To find the thickness of a film with (101) faces at which FeNi (P4/mmm) has a density of states near the Fermi level of 0.802 states/eV per atom (within 0.020 states/eV per atom), I ran PBE calculations in Quantum ESPRESSO 7.5. Runs are restricted to the following settings: 4.1, 8.2, 12.3 and 16.5 Å.

The first run is at 16.5 Å and gives 0.769 states/eV per atom.

The first result, taken at the outermost setting, was under the target. The search can only move one way from there, so 12.3 Å followed, giving 0.815 states/eV per atom. This is close enough to 0.802 states/eV per atom, and the search ends after two runs.